**Finding the strain along [0001] under uniaxial stress that gives CoPtO2 (R-3m) a chosen mean nearest-neighbour distance**

For CoPtO2 (R-3m), the mean nearest-neighbour distance should reach 1.9267 Å, within 0.0007 Å. The task is to find the strain along [0001] under uniaxial stress at which this happens. Each run is a PBEsol calculation in VASP. The calculations can only be done at 0, +0.75, +1.5 and +2.25 %.

The first run, at 0 %, gives 1.9123 Å. So far the result is too low. Since stretching a crystal usually moves its atoms apart, the next setting should be +1.5 %. The run with +1.5 % gives 1.9217 Å. A straight line through the last two runs reaches the target at about +2.30 %. The nearest available setting is +2.25 %. It gives 1.9265 Å. This value is close enough to 1.9267 Å. No further runs are needed.